The aim of this series of runs is to find the biaxial strain in the (11-20) plane at which the density of Ga5Sb2As3 (R3m) reaches 5.241 g/cm³, within 0.010 g/cm³. Each run is a PBEsol calculation in VASP 6.6.1. Calculations in this data set can be run only at 0, +1.2, +2.4 and +3.6 %, and no intermediate settings are available.

The initial run is made at +1.2 % and gives 5.335 g/cm³. The value so far was too high, and since stretching a crystal usually lowers its density, the search moved to +3.6 %, which gave 5.152 g/cm³.

A linear estimate from the last two runs places the target near +2.4 %, so the next run is made at the nearest available setting, +2.4 %. It yields 5.242 g/cm³. This meets the target of 5.241 g/cm³ within the tolerance, and the search stopped after three runs in total.